Problem: at which share of La replaced by Y does the volume per atom of La2O3 (P-3m1) reach 16.2 Å³, within 0.1 Å³? Calculations with HISS in the unnamed plane-wave code answer this. The calculations are restricted to the settings 0, 25, 50, 75 and 100 %.

First run: 50 %, result 14.9 Å³. Since the value is below the target and one run gives no direction, the next run is at 75 %. The result is 14.1 Å³. From the last two runs, a straight line puts the target near 9 %. Taking the closest setting, 0 %, gives 16.3 Å³. This meets the target 16.2 Å³ within the tolerance. The search ends, having taken three runs.

All runs are summarised below, in the order of execution.

```
share replaced (%)	volume per atom (Å³)
50	14.9
75	14.1
0	16.3
```